Searching point defects in crystals that contain niobium for a target change in volume per atom

This page records a search among 16 point defects in crystals that contain niobium for a change in volume per atom of 13.8 % (tolerance 0.8 %). Calculations were done one by one with PBE in SIESTA.

The distance to the site's neighbours of each candidate is already known from earlier calculations, and I list it in the table below.

```
candidate  crystal structure                                                             defect  mean distance to neighbours (Å)
Ba2ZrNbO6             P4/mmm                                                           16.7% Cl                           2.6009
NbAlPb2O6             P4/mmm                                                            8.33% F                           2.1442
TaNbO5                    Pm                                          W-doped, cell of 28 atoms                           1.9596
NbCoPb                  Imm2                      25% Fe, +3% biaxial strain in the (110) plane                           2.6510
TaNb                  P4/nmm                                                             25% Hf                           2.9988
Nb2N                   P-31m                                                            16.7% B                           2.2265
Li2NbBiO6                R-3                                                            16.7% P                           2.4302
Nb3Al                  Pm-3n                                                             25% Zn                           2.9188
K2TaNbO6              P4/mmm                                                           16.7% Cl                           2.3122
TiNbPb2O6             P4/mmm                                                            16.7% N                           2.2339
Ba2NbFeO6             P4/mmm                                                            16.7% N                           2.0379
TaNb2N3                  R32  B-doped, −1% biaxial strain in the (0001) plane, cell of 24 atoms                           2.2285
BaSrNb2O6             P4/mmm                                                            8.33% N                           1.9979
Nb3RuN4                 P3m1                16.7% Sn, −0.75% biaxial strain in the (0001) plane                           2.9895
TaNb4N5                 Amm2                                                           12.5% Zr                           2.2819
HfNbCN                   R3m                                                             25% Zr                           2.2969
```

Among point defects in crystals that contain niobium, a larger distance to the site's neighbours has mostly gone with a larger change in volume per atom in earlier results, so I let that guide which candidate to try. I began with Ba2NbFeO6 with 16.7% N and got -2.4 %. Too low. I moved to Ba2ZrNbO6 with 16.7% Cl, whose distance to the site's neighbours is larger at 2.6009 Å, and got 20.4 %. Linear estimate: distance to the site's neighbours of about 2.4379 Å. Nearest candidate left: Li2NbBiO6 with 16.7% P (2.4302 Å), result 33.4 %. Li2NbBiO6 with 16.7% P broke the rule of thumb, moving away from the target, so distance to the site's neighbours is only a rough guide. The search continued. To bring the value down I chose NbAlPb2O6 with 8.33% F, with a smaller distance to the site's neighbours (2.1442 Å). It gives 0.7 %. Drawing a straight line through the last two results points to a distance to the site's neighbours near 2.2588 Å. I ran TaNb4N5 with 12.5% Zr, with 2.2819 Å, and got 1.2 %. That is too low, so next is a crystal with a larger distance to the site's neighbours: K2TaNbO6 with 16.7% Cl, with 2.3122 Å. It gives 14.0 %. That matches the target of 13.8 % within the tolerance, so this crystal is the one, found after six runs.